## Data on Al3GaInP5 (Imm2): biaxial strain in the (010) plane and the resulting density

At which biaxial strain in the (010) plane does the density of Al3GaInP5 (Imm2) come to 3.22 g/cm³, within 0.01 g/cm³? Calculations with PET-OMat-S in UPET are used to answer this. Calculations are available only at the following settings: -2.4, -1.2, 0, +1.2 and +2.4 %.

At 0 %, the first run yields 3.19 g/cm³.

The next run uses -1.2 % and gives 3.24 g/cm³. This choice follows from the value so far being too low, since stretching a crystal usually lowers its density.

The target of 3.22 g/cm³ is bracketed by the neighbouring settings -1.2 % and 0 %, but neither result lies within the tolerance. The closest is -1.2 %, which gives 3.24 g/cm³. A linear interpolation between the two results suggests that the target would be reached at around -0.7 %. No setting is therefore selected.